Finding the biaxial strain in the (001) plane that gives Ta2Pt3Se8 (Pbam) its wanted density

The task: find the biaxial strain in the (001) plane that gives Ta2Pt3Se8 (Pbam) a density of 9.37 g/cm³, within 0.02 g/cm³. We use PBEsol in GPAW. The available runs use -3, -2, -1 and 0 %, and nothing lies in between.

A first run at −1 % returns 9.21 g/cm³. The current result is too low. Since stretching a crystal usually lowers its density, the next run moves to −2 %, which gives 9.37 g/cm³. The search ends here, since the result matches 9.37 g/cm³ within the tolerance.